Finding the biaxial strain in the (0001) plane at which VAl5 (R-3c) reaches a given volume per atom

The target is a volume per atom of 15.390 Å³ for VAl5 (R-3c), within 0.030 Å³, and the setting to find is the biaxial strain in the (0001) plane. The runs used PET-MAD-S 1.6 in UPET. We can only run the calculations at -1, 0, +1 and +2 %.

The first setting is +1 %. The result is 15.170 Å³.

The value so far is too low. Since stretching a crystal usually gives it more volume, the next run was +2 %, which gave 15.393 Å³.

This lies within the tolerance of the target, which ends the search.

Interpolated between the runs, the value 15.390 Å³ falls at about +1.99 %.